The question is at which biaxial strain in the (100) plane the volume per atom of TiTaCo5Ru (Pmm2) reaches 12.310 Å³, within 0.010 Å³. We answer it with MACE-MPA-0 calculations in MACE. Only -1, 0, +1 and +2 % are possible settings for a run here.

The first run, at 0 %, gives 12.403 Å³. So far the result is too high. The physics helps here: stretching a crystal usually gives it more volume. Following that, we run -1 % and obtain 12.314 Å³. This is close enough to 12.310 Å³, within the tolerance. The search ends after two runs.